## Finding the share of Sc replaced by Mg that gives ScAg (CsCl type) a wanted mean nearest-neighbour distance

The question is which share of Sc replaced by Mg gives ScAg (CsCl type) a mean nearest-neighbour distance of 2.9041 Å, allowing a deviation of 0.0060 Å. I answer it with GPAW 26.7.0, at the PBE level. Calculations can be done at 0, 25, 50, 75 and 100 % and at no other settings.

A first calculation at 50 % yields 2.9381 Å.
The value is above the target. A single run does not tell me the direction, so I try 0 % next and get 2.9744 Å.
On a straight line through the last two runs the target lies at about 97 %, so I go to 100 %, the nearest setting on offer. It gives 2.8857 Å.
From the last two runs, a straight line points to about 79 %. At 75 %, the nearest available setting, the result is 2.9179 Å.
I end the search without a match. Between 75 % and 100 %, two neighbouring settings, the result passes 2.9041 Å, yet both fall outside the tolerance. Of the two, 75 % comes closest with 2.9179 Å. Interpolating linearly, I place the target at about 86 %.